## A crystal with a chosen mean nearest-neighbour distance among crystals of three elements

This entry searches 12 crystals of three elements for a mean nearest-neighbour distance of 2.81 Å within 0.03 Å, calculating one candidate at a time by HSE06 in VASP 6.6.1.

For every candidate I already have the mean atomic mass, as the following table shows.

```
candidate                  mean atomic mass (u)
NaGaS2 (I-42d)                            39.21
MgAl2O4 (spinel)                          20.32
AlInP2 (I-42d)                            50.94
NaBeBi (P6_3/mmc)                         80.33
KTaO2 (P6_3/mmc)                          63.01
LuGaO3 (cubic perovskite)                 58.54
Al2AsP (Pmn2_1)                           39.96
Mg5ZnO6 (P-6m2)                           23.57
GaInN2 (R-3m)                             53.14
MgHgS2 (R-3m)                             72.25
GaBN2 (P-4m2)                             27.14
GaIn3As4 (Pm-3m)                          89.23
```

In earlier results for crystals of three elements, crystals with a higher mean atomic mass mostly had a larger mean nearest-neighbour distance. I rely on this when picking the next candidate. I start with GaInN2 and obtain 2.19 Å. That is too low, so I turn to a crystal with a higher mean atomic mass: GaIn3As4, whose mean atomic mass is 89.23 u. It gives 2.80 Å. With this result the crystal matches the target, and I stop.